### Crystals that contain sodium: identification of a crystal with a specified density

Which of 12 crystals that contain sodium has a density of 5.29 g/cm³, within 0.20 g/cm³? The density is calculated with PBE+D3 in VASP, one candidate at a time. Candidates and their mean atomic masses, known in advance:

| candidate | mean atomic mass (u) |
|---|---|
| NaInSe2 (R-3m) | 74 |
| Na3ClO (Pm-3m) | 24 |
| Na2S3 (Cmc2_1) | 28 |
| Na2S (antifluorite) | 26 |
| Na2O (antifluorite) | 21 |
| Na3P (P6_3/mmc) | 25 |
| Na2TlAgO2 (I4mm) | 65 |
| Na3BrO (Pm-3m) | 33 |
| NaBiBr2F2 (P4mm) | 72 |
| NaBiCl2F2 (P4mm) | 57 |
| Na2Se3 (Cmc2_1) | 57 |
| NaF (rock salt) | 21 |

In earlier results for crystals that contain sodium, the density is mostly higher where the mean atomic mass is higher. This was taken as a guide for the search among crystals that contain sodium.

1. The first candidate is NaF. Its density comes out as 2.80 g/cm³.
2. This is too low, so a crystal with a higher mean atomic mass is taken next: NaBiCl2F2, with 57 u. It gives 5.24 g/cm³.

This matches the target within the tolerance, and the search ends with this crystal.